Minimum direct gap of Ga2O3 (C2/m) as a function of biaxial strain in the (010) plane

We seek the biaxial strain in the (010) plane at which Ga2O3 (C2/m) has a minimum direct gap of 2.313 eV, to within 0.010 eV. The minimum direct gap is calculated with PBEsol using Quantum ESPRESSO 7.5. Consider only -1.5, -0.75, 0, +0.75 and +1.5 %, since runs at any other setting are not possible here.

The run at 0 % returns 2.258 eV.

The value is below the target, and a single point gives no direction. We therefore try -0.75 %, which gives 2.315 eV.

This meets the target of 2.313 eV within the tolerance. The search ends after two runs.